Finding a crystal with a given maximum gap near the Fermi level among cadmium-doped crystals

Below, 12 cadmium-doped crystals are examined one at a time until one has a maximum gap near the Fermi level within 0.1 eV of 0.6 eV. Each maximum gap near the Fermi level is calculated with PBE in the unnamed code.

The change in volume per atom of each candidate is known from earlier calculations and is listed below.

```
candidate   crystal structure                      defect  change in volume (%)
GaInHgTe4                 I-4  Cd-doped, cell of 35 atoms                -0.737
Al2In2AsP3               Pmm2  Cd-doped, cell of 32 atoms                 1.386
MgZn3Hg2S6                 Cm  Cd-doped, cell of 24 atoms                 2.192
Al3GaO6                    Cm  Cd-doped, cell of 40 atoms                 3.163
GaBO3                    R-3c  Cd-doped, cell of 40 atoms                 4.905
Be2Al3GaO8                 Pm  Cd-doped, cell of 42 atoms                 3.169
Cs2YAgF6                Fm-3m  Cd-doped, cell of 40 atoms                 1.436
Sc4In3N7                 C2/m  Cd-doped, cell of 28 atoms                 0.449
MnS                      R-3m  Cd-doped, cell of 28 atoms                 2.026
Sc3GaO6                   R-3  Cd-doped, cell of 40 atoms                 2.085
AlGa5N6                  P3m1  Cd-doped, cell of 48 atoms                 1.452
InGaZnO4                  R3m  Cd-doped, cell of 49 atoms                 1.273
```

We rely on a trend seen in earlier results for cadmium-doped crystals. Those with a larger change in volume per atom mostly have a larger maximum gap near the Fermi level. For the first candidate, Cd-doped Al2In2AsP3, the maximum gap near the Fermi level comes out as 1.1 eV. The value is too high, which points to a smaller change in volume per atom. The next choice, Cd-doped Sc4In3N7 at 0.449 %, yields 1.4 eV. This did not go as the rule of thumb suggested: Cd-doped Sc4In3N7 is further from the target. The change in volume per atom is only part of the picture, so we continue. Since the result exceeds the target, the next choice is Cd-doped GaInHgTe4, whose change in volume per atom of -0.737 % is smaller. It yields 0.6 eV. This is the crystal we were looking for, and the search ends here.